Screening crystals of space group P3m1 by volume per atom

Among 10 crystals of space group P3m1, we look for a volume per atom of 27.1 Å³, with a tolerance of 0.5 Å³. The volume per atom is calculated with r2SCAN+D3(BJ) in the unnamed code, one crystal after another. For guidance, the table below gives the known mean atomic mass of each candidate.

| candidate | mean atomic mass (u) |
|---|---|
| ScAl2InN4 | 33.7 |
| Ga2Tl2Se3S | 102.1 |
| Hg3Te2Se | 156.0 |
| Al3AsP2 | 36.3 |
| Mo2SeS3 | 61.2 |
| In5SbTe7Se2 | 116.5 |
| Zn5CdTe5Se | 96.4 |
| Al4TeSeS2 | 47.3 |
| AlGa2Sb3 | 88.6 |
| Zn5CdTe5S | 92.4 |

Earlier results for crystals of space group P3m1 show that those with a higher mean atomic mass mostly have a larger volume per atom. This guides the choice of candidates.

1. Our first choice is Mo2SeS3, with a result of 18.5 Å³.
2. This is too low, so we go to a crystal with a higher mean atomic mass: Ga2Tl2Se3S, whose mean atomic mass is 102.1 u. It gives 27.0 Å³.

This is the crystal we were after, which ends the search after two runs.